We looked for a crystal with an ionisation energy of 7.389 eV, within 0.100 eV, among 15 films with (001) faces. Each candidate was calculated in turn with LAK in VASP. The atomic positions and cells had been relaxed with r2SCAN before the present calculations were made.

The table below lists the band gap of the candidates, taken from earlier calculations.

```
candidate	crystal structure	film	band gap (eV)
YN(001)	rock salt	14.6 Å	0.759
MgGeO3(001)	Pnma	7.4 Å	2.566
BaO2(001)	I4/mmm	16.9 Å	2.899
CaMoO4(001)	I4_1/a	11.3 Å	3.798
SnO2(001)	Fd-3m	9.0 Å	1.658
SnSe(001)	rock salt	9.0 Å	0.535
SrSnTe2(001)	–	13 Å, Sn at the surface	0.895
HfO2(001)	P4_2/mnm	4.8 Å	2.851
PbS(001)	rock salt	5.9 Å	2.207
KSbS2(001)	C2/c	5.8 Å	1.790
Ge(001)	diamond	8.5 Å, H-capped	1.880
Hf2N2O(001)	C2/c	7.2 Å	3.728
YAsO4(001)	I4_1/a	11.1 Å	4.697
PtSnSe(001)	P2_13	6.4 Å	0.939
Na3SbS4(001)	I-43m	17.8 Å	2.753
```

In choosing among the candidates, use was made of earlier results for films with (001) faces: those with a larger band gap had mostly shown a higher ionisation energy.

A first calculation, for CaMoO4(001), gave an ionisation energy of 7.752 eV. The result exceeded the target, and a candidate with a smaller band gap was chosen, Hf2N2O(001) at 3.728 eV. This gave 7.438 eV. This crystal was therefore the one sought, and the search ended after two runs.